The aim was to find the share of O replaced by S for which Zn3CdO4 (Amm2) has a formation energy of −1.26 eV/atom, to a tolerance of 0.03 eV/atom. Calculations were carried out with SevenNet-l3i5 in SevenNet 0.13.0. Runs are available at 0, 25, 50, 75 and 100 % and at no other settings.

An initial calculation at 100 % returned −0.71 eV/atom. An extreme setting was used for the first run, and its value exceeded the target. The remaining candidates therefore all lay to one side of it. Moving to 75 % gave −0.76 eV/atom. Since the step did not go far enough, the next point was taken beyond it, at 25 %, giving −1.10 eV/atom. The last two results, joined by a straight line, point to about 1 %. A calculation at the nearest available setting, 0 %, gave −1.28 eV/atom. With this value inside the tolerance, the search was concluded.